# Searching crystals of space group R3m that contain silicon for a crystal with a chosen bulk modulus

This search aims to find which of 11 crystals of space group R3m that contain silicon reaches a bulk modulus of 122.2 GPa, to within 5.0 GPa. The calculations use MACE-MPA-0 in MACE, one crystal after another. The table below gathers the formation energy of each candidate, taken from earlier calculations.

```
candidate   formation energy (eV/atom)
TaNbSiC                         -0.463
NbSiC2                           0.055
MgSiSeC                          0.114
ZrTaSiC                         -0.566
Si13Ge                           0.003
CoNiPt2Si2                      -0.487
HfTiNb2Si4                      -0.383
HfNbSiC                         -0.620
HfTaSiC                         -0.598
Si2GeSn2                         0.148
TiTaSiC                         -0.615
```

In earlier calculations on crystals of space group R3m that contain silicon, a higher formation energy has mostly been accompanied by a lower bulk modulus, which gives the search a sensible direction.

1. First in line is HfTaSiC, with a calculated bulk modulus of 153.8 GPa.
2. The value lies above the target. A higher formation energy is needed, and TaNbSiC, with -0.463 eV/atom, gives 176.5 GPa.
3. The result for TaNbSiC does not follow the rule of thumb and ends up further from the target. Clearly the formation energy is not everything, and the search proceeds. Since the value is above the target, the search moves to a crystal with a higher formation energy, namely Si13Ge (0.003 eV/atom), which gives 85.0 GPa.
4. That is too low, so the next candidate should have a lower formation energy: HfTiNb2Si4, with -0.383 eV/atom. It gives 122.3 GPa.

With that, the target of 122.2 GPa is met within the tolerance, and the search has found its crystal after four runs.